This entry records a search among 12 crystals that contain calcium for one with a bulk modulus of 13.7 GPa, within 3.0 GPa. Candidates are calculated one after another with PET-OMat-S, using UPET 0.3.1. For reference, the table below lists the mean nearest-neighbour distance of every candidate from previous calculations.

| candidate | structure | mean nearest-neighbour distance (Å) |
|---|---|---|
| CaLiAlAs2 | Pmmm | 2.68 |
| CaTiB4C4 | P4/m | 1.73 |
| Ca3Gd2Mg3 | R-3m | 3.25 |
| Ca6Ag6As5P | P-6 | 2.83 |
| SrCa | CsCl type | 3.95 |
| Ca4Te3Se | Pm-3m | 3.15 |
| SrCaCu2Sb2 | P-3m1 | 2.85 |
| Ca3Ag3AsP2 | P-6 | 2.79 |
| CaMnCoP2 | I-4m2 | 2.38 |
| CaZn4Pd | Cmmm | 2.71 |
| CaCo2O6 | P-31m | 1.90 |
| CaMgCo4S8 | F-43m | 2.32 |

The choice is guided by earlier results for crystals that contain calcium: in these, the bulk modulus is mostly lower where the mean nearest-neighbour distance is larger.

First, Ca6Ag6As5P is calculated: 59.7 GPa.

This is too high, so a crystal with a larger mean nearest-neighbour distance is tried next: Ca3Gd2Mg3, whose mean nearest-neighbour distance is 3.25 Å. It gives 26.4 GPa.

Since this lies above the target, the next candidate is SrCa, with a larger mean nearest-neighbour distance of 3.95 Å. It gives 12.5 GPa.

With this result the crystal sought has been found, and the search ends.